**The pressure that gives HfSn2Pb3O9 (P4/mmm) a chosen lattice parameter a**

Runs with SevenNet-0 in SevenNet determine the pressure at which HfSn2Pb3O9 (P4/mmm) has a lattice parameter a of 4.1290 Å, within 0.0040 Å. Runs are possible at 0, 2.5, 5 and 10 GPa only.

At 10 GPa, the first calculation gives 4.0623 Å. The current value is too low. It is known that pressure usually shortens the lattice parameters. This points the search to 2.5 GPa, and the run there gives 4.1175 Å. A linear estimate from the last two runs puts the target near 0.9 GPa. The run at 0 GPa, the closest setting available, gives 4.1392 Å. The search ends without a match. The results for 0 GPa and 2.5 GPa, two adjacent settings, enclose 4.1290 Å but both miss the tolerance. Of the two, 0 GPa comes closest with 4.1392 Å. Interpolating linearly between them gives an estimate of about 1.2 GPa.